## The thickness of a film with (100) faces at which Hf4CN (Cmmm) reaches a target density of states near the Fermi level

Calculations with PBEsol in SIESTA were used to find the thickness of a film with (100) faces at which Hf4CN (Cmmm) has a density of states near the Fermi level of 0.591 states/eV per atom, within 0.020 states/eV per atom. Calculations are available only at 3.8, 7.5, 11.3 and 15 Å.

The starting point was 7.5 Å, which gave 0.784 states/eV per atom. Since one run alone gives no direction and the value was too high, a second run followed at 15 Å. It yielded 0.585 states/eV per atom. This meets the tolerance. In total, the search required two runs.